### Search for the share of Zr replaced by Ti at which ZrC (rock salt) reaches a given entropy at 298 K

At which share of Zr replaced by Ti does the entropy at 298 K of ZrC (rock salt) reach 13.7 J/(K·mol of atoms), within 0.2 J/(K·mol of atoms)? Calculations with PBEsol in VASP answer this. Runs are possible only at 0, 25, 50, 75 and 100 %.

Starting at 25 %, the result is 16.0 J/(K·mol of atoms). The result lies above the target, and a single run gives no direction. The run at 0 % gives 16.3 J/(K·mol of atoms). Wrong direction. Switching to the other side, the run at 50 % gives 15.0 J/(K·mol of atoms). From a straight line through the last two results, the target lies near 100 %. At 100 %, the closest available setting, the result is 11.9 J/(K·mol of atoms). The last two runs give a linear estimate of about 71 %, so the next run is at 75 %, the nearest available setting. It gives 13.6 J/(K·mol of atoms). This is within the tolerance, so the search ends.